Which of 12 crystals of space group C2/m that contain nitrogen has a density of 5.934 g/cm³, within 0.300 g/cm³? We calculate the density for one candidate at a time with rev-vdW-DF2 in CP2K.

The table below lists the known mean atomic mass of each candidate.

| candidate | mean atomic mass (u) |
|---|---|
| Sc3InN4 | 38.21 |
| Ca2CdC3N6 | 26.05 |
| AlPN2 | 21.49 |
| Sc2Al2InN5 | 32.87 |
| HfWN2 | 97.59 |
| NaN3 | 16.25 |
| Hf2Ru5N7 | 68.60 |
| SiGe4SnN8 | 39.24 |
| ZrSiGe4N8 | 37.28 |
| YSc2In2N5 | 47.85 |
| CaCd2C3N6 | 32.08 |
| Zr2Ti2NbN5 | 44.11 |

Among crystals of space group C2/m that contain nitrogen, a higher mean atomic mass has mostly gone together with a higher density in earlier results. This helps us decide which candidate to try. Sc2Al2InN5 goes first, with a density of 5.158 g/cm³. To bring the result up, we choose ZrSiGe4N8, whose mean atomic mass is higher at 37.28 u. The calculation gives 5.761 g/cm³. So this is the crystal in question, and no further candidates need to be checked.